### Finding a target mean nearest-neighbour distance among crystals that contain manganese

This section looks for a mean nearest-neighbour distance of 2.5271 Å, within 0.0300 Å, among 14 crystals that contain manganese. We compute the mean nearest-neighbour distance of each candidate separately, with MACE-MPA-0 in MACE 0.3.16.

We already know the mean atomic mass of every candidate. The values are listed here.

```
candidate	mean atomic mass (u)
Mn4TeSe3 (Pmm2)	73.0
MgMnRh4O8 (F-43m)	44.2
MnFeNiCu (Pmmm)	58.3
LaMn4Al8 (I4/mmm)	44.2
Mn3Sn (P6_3/mmc)	70.9
YNbMn2O6 (Cc)	38.8
MnFeNiPt (R3m)	91.1
Mn2W (P6_3/mmc)	97.9
MnCr2O4 (spinel)	31.8
MnW2Si (Heusler)	112.7
Sr2ScMnO5F (Pmmm)	37.4
Mn2CdHg (Heusler)	105.7
MnNi6Pd (P4/mmm)	64.2
Mn2CoSi (F-43m)	49.2
```

In earlier results for crystals that contain manganese, the mean atomic mass and the mean nearest-neighbour distance mostly rise together. A higher mean atomic mass thus points to a larger mean nearest-neighbour distance. This guides the choice.

We start with YNbMn2O6. The calculated mean nearest-neighbour distance is 2.0270 Å. The result is too low. We turn to a higher mean atomic mass and choose MnFeNiPt (91.1 u). It yields 2.5491 Å. This is the crystal that was looked for. The search took two runs.